This section describes a search among 8 sheets that contain sulfur for an effective hole mass of 2.527 mₑ, with a tolerance of 0.080 mₑ. Calculations are performed with rVV10 in VASP 6.6.1, one candidate at a time. The minimum direct gap of each candidate, known from earlier calculations, is listed below.

| candidate | form | minimum direct gap (eV) |
|---|---|---|
| InS | 3 layers | 0.83 |
| Hf4SeS7 | single layer | 1.14 |
| Th2SeS5 | single layer | 1.97 |
| MoTeS | 2 layers | 0.92 |
| SnS2 | single layer | 1.66 |
| Sn4SeS7 | single layer | 1.25 |
| HfS2 | single layer | 2.08 |
| Ge2SeS | 3 layers | 1.12 |

Earlier results for sheets that contain sulfur show that those with a larger minimum direct gap mostly have a smaller effective hole mass. This is used to guide the choice of candidates.

1. For Sn4SeS7, the first candidate, the calculated effective hole mass is 0.519 mₑ.
2. The last result falls short of the target. A candidate with a smaller minimum direct gap is therefore calculated: InS (0.83 eV), which yields 2.574 mₑ.

This crystal is therefore accepted as the one looked for, and the search is concluded.